### The ionisation energy of films that contain scandium compared with a target value

Which of 11 films that contain scandium has an ionisation energy of 5.27 eV, within 0.08 eV? The ionisation energy is calculated with PBEsol in Quantum ESPRESSO, one candidate at a time.

Earlier calculations give the band gap for every candidate, as listed below.

```
candidate	crystal structure	film	band gap (eV)
LaScO3(10-10)	P6_3/mmc	6.5 Å	3.587
ScInO3(11-20)	P3m1	11.8 Å	2.159
MgScGaO4(11-20)	R3m	8.2 Å	3.054
ScAl3N4(11-20)	P3m1	8.0 Å	2.537
Sc3AlN4(010)	P2_1/m	4.6 Å	1.158
Sc2BiBrO4(101)	P4/mmm	10.8 Å	2.668
ScPdSb(110)	half-Heusler	4.4 Å	0.486
NaScSi2O6(001)	C2/c	10.3 Å	2.416
La2ScAlO6(11-20)	R-3	8.3 Å	3.599
Sc4Al2Ga3N9(10-10)	–	8 Å, Al at the surface	0.648
Y2ScInN4(11-20)	R-3m	6.7 Å	1.024
```

To choose among the candidates, we use what earlier results for films that contain scandium show: a larger band gap mostly comes with a higher ionisation energy. For NaScSi2O6(001), the first candidate, the calculated ionisation energy is 5.68 eV. That is too high, so the next candidate has a smaller band gap: ScInO3(11-20), with 2.159 eV. It gives 5.23 eV. That is within the tolerance of the target, and this crystal is the one we wanted.